I need the biaxial strain in the (001) plane at which Zr2HfTiO8 (C222) has a mean nearest-neighbour distance of 2.0152 Å, with a tolerance of 0.0005 Å. To find it I ran PET-OMat-S calculations in UPET at several settings. I can run the calculation at -3, -2, -1 and 0 % and at no other setting.

Starting point: -1 %, with a result of 2.0216 Å. It is known that stretching a crystal usually moves its atoms apart. The value I have is too high, so I stepped to -3 % on the appropriate side and obtained 2.0152 Å. That is within tolerance, so I stopped there.